# Search for a target maximum zone-centre phonon frequency without LO shift among crystals that contain platinum

The maximum zone-centre phonon frequency without LO shift of 12 crystals that contain platinum is calculated one candidate after another with optB88-vdW in SIESTA, until one is within 10 cm⁻¹ of 455 cm⁻¹.

From earlier calculations, the mean nearest-neighbour distance of each candidate is known. The values are given in the following table.

| candidate | structure | mean nearest-neighbour distance (Å) |
|---|---|---|
| ZnAgPt2 | Pmmm | 2.74 |
| PtS | P4_2/mmc | 2.35 |
| FePt3 | Cu3Au type | 2.77 |
| NiPtRu2 | Pmmm | 2.56 |
| Li2GaPt | F-43m | 2.64 |
| PdPtS2 | R3m | 2.35 |
| TiPt3 | Cu3Au type | 2.79 |
| NiPt3 | Cu3Au type | 2.75 |
| LiMgPtSn | F-43m | 2.82 |
| PtSnS4 | P2/m | 2.47 |
| CrPt3 | Cu3Au type | 2.77 |
| FeCoNiPt | Pmmm | 2.58 |

The choice was guided by earlier results for crystals that contain platinum, in which a larger mean nearest-neighbour distance mostly comes with a lower maximum zone-centre phonon frequency without LO shift.

Starting with NiPt3, the calculated maximum zone-centre phonon frequency without LO shift is 215 cm⁻¹.

Since the value is too low, the next candidate should have a smaller mean nearest-neighbour distance. PtS (2.35 Å) is chosen and gives 460 cm⁻¹.

The search ends here, as this crystal fits the target. In total, two runs were made.